Here the aim was a change in volume per atom of -1.873 %, within 0.200 %, among 10 scandium-doped crystals that contain oxygen. Each candidate was calculated in turn at the r2SCAN level in VASP 6.6.1. For each candidate, the table below lists the distance to the site's neighbours from earlier calculations.

| candidate | crystal structure | defect | mean distance to neighbours (Å) |
|---|---|---|---|
| LuVO4 | I4_1/a | Sc-doped, cell of 24 atoms | 2.26 |
| TiO2 | I4_1/amd | Sc-doped, cell of 30 atoms | 2.07 |
| Ba2SrTi3O9 | Amm2 | Sc-doped, cell of 30 atoms | 2.10 |
| ZnO | wurtzite | Sc-doped, cell of 36 atoms | 2.00 |
| SrAu2O4 | I4_1/a | Sc-doped, cell of 28 atoms | 2.35 |
| KSrNbPO6 | F-43m | Sc-doped, cell of 40 atoms | 2.12 |
| IrO2 | P4_2/mnm | Sc-doped, cell of 24 atoms | 2.06 |
| La2O3 | Ia-3 | Sc-doped, cell of 40 atoms | 2.21 |
| ZrGeO4 | I4_1/a | Sc-doped, cell of 24 atoms | 2.23 |
| NiO | R-3m | Sc-doped, cell of 28 atoms | 2.12 |

Among scandium-doped crystals that contain oxygen, a larger distance to the site's neighbours has mostly gone with a smaller change in volume per atom in earlier results. The search was guided by this relation.

The first candidate, Sc-doped SrAu2O4, gives a change in volume per atom of -4.597 %. Being too low, the value calls for a smaller distance to the site's neighbours. For Sc-doped ZrGeO4, with 2.23 Å, the result is 0.108 %. From the last two results, a straight line meets the target at a distance to the site's neighbours of roughly 2.28 Å. Among those left, Sc-doped LuVO4 is nearest with 2.26 Å, and its result is -1.960 %. With this result within the tolerance, the crystal meets the target of -1.873 %, and no further candidates were examined.